Selection from crystals of four elements by transverse speed of sound

To identify which of 9 crystals of four elements has a transverse speed of sound of 2.873 km/s, within 0.070 km/s, candidates are calculated singly with SevenNet-l3i5 in SevenNet.

Earlier calculations give the following values of volume per atom for the candidates.

```
candidate           volume per atom (Å³)
Cu5Ag7Sn3Sb (Pmm2)                  17.6
LuTiSi2O7 (C2/c)                    12.0
Zr4CoPt3Si4 (Pm)                    16.2
LaTi2SbO6 (Cm)                      13.0
Nb2VCN2 (I4mm)                      10.5
CdCu2GeTe4 (Ama2)                   29.5
ScVSi2S2 (P4mm)                     16.2
HfTiMo2Si8 (Pm)                     14.6
La2AlBiO6 (R-3)                     14.1
```

Earlier results for crystals of four elements show that a larger volume per atom mostly comes with a lower transverse speed of sound. This trend guides the choice of candidates.

The first candidate is LuTiSi2O7, with a calculated transverse speed of sound of 3.028 km/s. Too high. Moving to a larger volume per atom, the next candidate is La2AlBiO6 (14.1 Å³), with a result of 2.408 km/s. A linear estimate based on the last two results points to a volume per atom of about 12.5 Å³, and LaTi2SbO6, the nearest remaining candidate at 13.0 Å³, yields 2.857 km/s. The result agrees with the target of 2.873 km/s within the tolerance. The search ends with this crystal.